Which of 15 films that contain aluminium had a surface energy of 0.93 J/m², within 0.05 J/m²? To find out, we calculated the surface energy of one candidate at a time, using MACE-MPA-0+D3(BJ) in MACE 0.3.16.

The mean nearest-neighbour distance of each candidate was already known from earlier calculations. We listed these values in the table below.

| candidate | crystal structure | film | mean nearest-neighbour distance (Å) |
|---|---|---|---|
| AlGa4P5(100) | I-4m2 | 5.8 Å | 2.32 |
| Al4GaSb4P(11-20) | R3m | 8.5 Å | 2.55 |
| Al3GaIn2N6(10-10) | P31m | 4.9 Å | 1.90 |
| Al3P2N(11-20) | P3m1 | 7.2 Å | 2.09 |
| AlInAs2(11-20) | R3m | 4.2 Å | 2.48 |
| Al3In3Sb2AsP3(10-10) | P31m | 18.9 Å | 2.49 |
| Al2Ga2GeO8(001) | C2/m | 22.9 Å | 1.84 |
| ScAlN2(110) | P4/mmm | 12.9 Å | 2.09 |
| Al2GaIn2As5(010) | Cm | 6.2 Å | 2.47 |
| Al4GaSb5(11-20) | R3m | 8.7 Å | 2.65 |
| LaScAl2O6(100) | Imm2 | 8.0 Å | 1.95 |
| AlSb(110) | zinc blende | 4.4 Å | 2.64 |
| AlInP2(11-20) | R3m | 6.0 Å | 2.38 |
| AlN(001) | rock salt | 4.0 Å | 2.01 |
| ScAl3Ga2N6(010) | C2/m | 4.5 Å | 1.99 |

Our choice was guided by earlier results for films that contain aluminium. In those, a larger mean nearest-neighbour distance had mostly come with a lower surface energy.

1. As the first candidate we took AlSb(110). The result was 0.66 J/m².
2. This was too low, so next we chose a crystal with a smaller mean nearest-neighbour distance: Al4GaSb4P(11-20), whose mean nearest-neighbour distance is 2.55 Å. It gave 0.67 J/m².
3. We were below the target. Following the rule of thumb, we tried Al2GaIn2As5(010), whose mean nearest-neighbour distance of 2.47 Å is smaller. The result was 0.76 J/m².
4. A straight line through the last two results put the target at a mean nearest-neighbour distance of about 2.32 Å. Of the candidates left, AlGa4P5(100) came nearest (2.32 Å), and it gave 1.02 J/m².
5. A straight line through the last two results gave about 2.37 Å for the mean nearest-neighbour distance we needed. The closest candidate still available was AlInP2(11-20), at 2.38 Å, and it gave 0.91 J/m².

This crystal met the target of 0.93 J/m² within the tolerance, so we stopped.